The target is a lattice parameter c of 3.513 Å for BiO2 (P4_2/mnm), with a tolerance of 0.001 Å. The setting varied is the pressure. Each run uses LDA in VASP. Runs were possible only at the settings 0, 2, 4 and 8 GPa.

A first calculation at 8 GPa returns 3.499 Å. The value obtained so far is too low. Since pressure usually shortens the lattice parameters, the search moves to 4 GPa. This run gives 3.508 Å.

A straight line through the last two runs reaches the target at about 1.8 GPa. The nearest available setting is 2 GPa. It gives 3.513 Å. The tolerance is met, and the search stops after three runs.